Search among crystals that contain aluminium for a chosen Young's modulus

Among 11 crystals that contain aluminium, one is sought whose Young's modulus lies within 7.00 GPa of 70.86 GPa. Candidates are calculated one after the other, using PBE in VASP 6.6.1. Earlier calculations provide these values of the formation energy:

```
candidate	structure	formation energy (eV/atom)
AlNiCu	half-Heusler	-0.08
Al2NiRu	Heusler	-0.68
MgAl	R-3m	0.03
Al3SbP2	P3m1	-0.40
TaAlPb2O6	P4/mmm	-2.21
AlInS3	R32	-0.74
Al3Ru4Ge	Im-3m	-0.57
Al2CoCu	Heusler	-0.37
AlInS3	P6_3/mmc	-0.71
AlIn2As2P	P3m1	-0.30
Al3GaH12	R-3m	0.06
```

Earlier results for crystals that contain aluminium show that a higher formation energy mostly goes with a lower Young's modulus. This guides the choice of candidates.

First candidate: Al2NiRu, with a Young's modulus of 221.57 GPa. Too high. Al3GaH12 is chosen next for its higher formation energy of 0.06 eV/atom. The result is 70.83 GPa. This crystal is the match. The search took two runs.